# Search over strain along [010] under uniaxial stress for a target volume per atom of TiO2 (C2/m)

The aim was to find the strain along [010] under uniaxial stress at which the volume per atom of TiO2 (C2/m) reached 11.57 Å³, within 0.01 Å³. Each run was an LDA calculation in CP2K. Only 0, +1.2, +2.4 and +3.6 % were available as settings for the runs.

The search began at 0 %, which gave 11.51 Å³.

The value so far was too low. Since stretching a crystal usually gives it more volume, the next run used +1.2 %, which gave 11.57 Å³.

That value was close enough to 11.57 Å³, and the search stopped there, having taken two runs.